The question: at which thickness of a film with (001) faces does the electron affinity of Na3SbSe4 (I-43m) reach 4.26 eV, within 0.01 eV? Calculations with r2SCAN+D4 in the unnamed plane-wave code answer it. The atomic positions and cells had already been relaxed with PBEsol. Only the settings 7.4, 11.1, 14.8 and 18.5 Å are open to us.

The search starts at 14.8 Å, which gives 4.45 eV. This value is too high. One run does not show which way to go. So a second run is made at 11.1 Å, and it gives 4.39 eV. The direction was correct. The step was too short. At 7.4 Å, further along, the value is 4.26 eV. The target was 4.26 eV. This result lies within the tolerance, so we stop after three runs.